This search looks for the biaxial strain in the (0001) plane that brings the strain normal to the plane of GaP (R-3m) to 0.496 %, to within 0.040 %, using PBE calculations in CP2K. The workflow accepts -1.5, -0.75, +0.75 and +1.5 % as settings and no others.

A first calculation at -0.75 % gives 0.240 %. -1.5 % is chosen next because the value is too low and a crystal that is stretched in a plane usually gets thinner across it. The calculation returns 0.493 %. This value is close enough to the target, and the search stops here.